Here is the question. Which of these 12 crystals of space group P3m1 that contain nitrogen has a band gap of 2.74 eV, within 0.10 eV? We calculate the band gap one candidate at a time, with r2SCAN in GPAW 26.7.0. Before these calculations, the crystal structures had been relaxed. The method for that was PBE. One thing is known in advance: the mean atomic mass. This table gives it for each candidate.

```json
[
  {"candidate": "AlGa5PN5", "mean atomic mass (u)": 40},
  {"candidate": "AlFeSbN", "mean atomic mass (u)": 55},
  {"candidate": "YGaN2", "mean atomic mass (u)": 47},
  {"candidate": "Al3InN4", "mean atomic mass (u)": 31},
  {"candidate": "YAl3N4", "mean atomic mass (u)": 28},
  {"candidate": "Al2Ga4SbN5", "mean atomic mass (u)": 44},
  {"candidate": "GaSbN2", "mean atomic mass (u)": 55},
  {"candidate": "AlInBN3", "mean atomic mass (u)": 32},
  {"candidate": "ZrRuMo4N6", "mean atomic mass (u)": 55},
  {"candidate": "GaInAsN", "mean atomic mass (u)": 68},
  {"candidate": "B2PN", "mean atomic mass (u)": 17},
  {"candidate": "ScBN2", "mean atomic mass (u)": 21}
]
```

Earlier results for crystals of space group P3m1 that contain nitrogen show a trend. Those with a higher mean atomic mass mostly have a smaller band gap. We use this to guide the choice.

The first candidate is GaInAsN. Its band gap comes out at 0.00 eV.

The result is too low, so the next mean atomic mass should be lower. YAl3N4 has 28 u. It gives 2.77 eV.

This is close enough to 2.74 eV. So this crystal is the one we wanted.